Calculations with PBEsol in the unnamed plane-wave code are used to find at which thickness of a film with (100) faces the minimum direct gap of GaAlN2 (P-4m2) comes to 1.536 eV, within 0.040 eV. Runs are possible only at 4.7, 7.9, 11 and 14.1 Å.

First run: 11 Å, giving 2.233 eV. This lies above the target. A second setting, 14.1 Å, is tried to find the direction. The result is 2.272 eV. The step increased the distance to the target. A run at 4.7 Å, in the other direction, gives 1.562 eV. The target is met within the tolerance, and the search is complete.

Table of all runs, in the order carried out:

```
thickness (Å)	minimum direct gap (eV)
11	2.233
14.1	2.272
4.7	1.562
```